One of 14 crystals of three elements with a density of 3.3 g/cm³, within a tolerance of 0.2 g/cm³, is sought. The candidates are calculated in turn with PBE, using Quantum ESPRESSO 7.5.

The table below lists the known mean atomic mass of each candidate.

```
candidate     structure  mean atomic mass (u)
YAuSn      half-Heusler                   135
GaFe2Sb            P2_1                    76
V2Tl4O7           P-3m1                    79
Mg5ZnO6           P-6m2                    24
Fe2SeS3              Pm                    48
Nb6SiAs            Pm-3                    83
LaFeO3              R3m                    49
Co2NiCu            R-3m                    60
LaFeSe3             R3m                    86
Ta3NbS10           P4mm                    68
TiAlP2            P-4m2                    34
Al2Co2Pt         I4/mmm                    73
ZrW3N4             P3m1                    87
CdP2O6             C2/c                    30
```

The choice is guided by a trend seen in earlier results for crystals of three elements: among them, a higher mean atomic mass mostly goes with a higher density.

As the first candidate, LaFeO3 is taken. Its density comes out as 6.5 g/cm³. This result is too high, so a crystal with a lower mean atomic mass is taken next: Mg5ZnO6, with a mean atomic mass of 24 u. It gives 3.4 g/cm³. Since this value lies within the tolerance, the crystal is identified as the one that was sought, two runs having been made in all.